The task is to find, among 10 crystals of space group R-3, one with a band gap of 2.511 eV ± 0.200 eV. Candidates are calculated one after another with PBEsol in CP2K 2026.2. For each candidate, the table lists the volume per atom obtained in earlier calculations.

```
candidate  volume per atom (Å³)
In2O3                    13.782
TlSbO3                   18.287
Li2MoGeS6                17.421
Na2ReMoO6                11.461
Ga2O3                    10.353
Li2NbBiS6                20.893
Li2TaNbO6                10.648
Al2O3                     9.124
CaMgC2O6                 10.868
La2ZrPbO6                16.345
```

The choice of candidates is guided by a trend seen in earlier results for crystals of space group R-3: where the volume per atom is larger, the band gap is mostly smaller.

1. The first candidate is Na2ReMoO6, with a band gap of 0.000 eV.
2. The value is too low, so the search turns to a smaller volume per atom: Ga2O3, at 10.353 Å³, gives 2.368 eV.

With this the search is complete. This crystal meets the target of 2.511 eV within the tolerance.